The task is to find the share of K replaced by Na at which CsK3 (P4/mmm) has a lattice parameter a of 4.539 Å, to within 0.040 Å. The lattice parameter a is calculated with PBEsol in VASP. Keep in mind that the crystal can be computed at 0, 33.3, 66.7 and 100 % only.

A first run is made at 0 %, and it gives 5.385 Å. Next comes 66.7 %, which gives 4.878 Å. It is chosen because the first run, made at the extreme setting, gave a value that was too high, so only settings on the opposite side are left to try. We are moving the right way but have not arrived yet, so we continue to 100 %. The result is 4.554 Å. Since this value lies within the tolerance, no further run is needed.